# Finding the biaxial strain in the (100) plane that gives ScInCu2S4 (I-4) a target volume per atom

The volume per atom of ScInCu2S4 (I-4) should come to 21.725 Å³, within 0.010 Å³. Runs with MACE-MPA-0 in MACE search for the biaxial strain in the (100) plane that gives it. Calculations can be done at -0.75, 0, +0.75 and +1.5 % and at no other settings.

A first run at -0.75 % yields 21.584 Å³. The current result is too low. This points to 0 %, because stretching a crystal usually gives it more volume, and the run at 0 % gives 21.658 Å³. A straight line through the two latest runs hits the target at about +0.68 %. At +0.75 %, the nearest available setting, the result is 21.720 Å³. With this result inside the tolerance, the search is complete.